Finding the biaxial strain in the (0001) plane that gives CuW (R-3m) a chosen volume per atom

The task is to find the biaxial strain in the (0001) plane at which the volume per atom of CuW (R-3m) reaches 13.925 Å³, within 0.020 Å³. Calculations with PBEsol in VASP 6.6.1 answer it. Settings are fixed in advance. They are -2.25, -1.5, -0.75 and 0 %, and runs are possible at these only.

The search starts at −1.5 %. The result is 13.624 Å³. The value so far is too low. It is known that stretching a crystal usually gives it more volume. The next setting is therefore 0 %. It gives 13.932 Å³. That is close enough to 13.925 Å³. No further runs are needed. Interpolated between the runs, the value would be exactly 13.925 Å³ at about −0.034 %.